For SnSiO4 (P2_1/c), runs with LDA in GPAW 26.7.0 were used to locate the pressure that gives a band gap of 2.038 eV ± 0.020 eV. Before the present calculations, each structure was relaxed with PBEsol. Results exist for the settings 0, 2.5, 5 and 7.5 GPa only. Intermediate settings were not computed.

Starting at 5 GPa, the value obtained is 2.075 eV. This is above the target. Since one run does not show which direction to take, a second run is made at 2.5 GPa, giving 1.970 eV. For this entry no available setting is accepted. The target, 2.038 eV, falls between the results at 2.5 GPa and 5 GPa, two neighbouring settings, and neither is within the tolerance. The closest value, 2.075 eV, comes from 5 GPa. On a straight line between the two results the target corresponds to about 4.1 GPa.